## Adjusting the share of Te replaced by Se to set the volume per atom of MgTe (zinc blende)

At which share of Te replaced by Se does the volume per atom of MgTe (zinc blende) reach 26.83 Å³, within 0.40 Å³? Calculations with r2SCAN in VASP 6.6.1 answer this. We are restricted to the settings 0, 25, 50, 75 and 100 %, since these are the only ones for which calculations can be run.

At 25 %, the starting point, the result is 31.68 Å³.

That lies above the target, but from one point we cannot yet tell the direction. A second run at 50 % gives 29.76 Å³.

We moved the right way, though not far enough, and so continue to 75 %, which yields 27.93 Å³.

Drawing a straight line through the last two results, we expect the target at about 90 %. The closest setting we can use is 100 %. It gives 26.18 Å³.

The available settings do not allow the target of 26.83 Å³ to be met within the tolerance. The two neighbouring settings 75 % and 100 % bracket it, and 100 % comes nearer, with 26.18 Å³. A straight line between their results meets the target at about 91 %.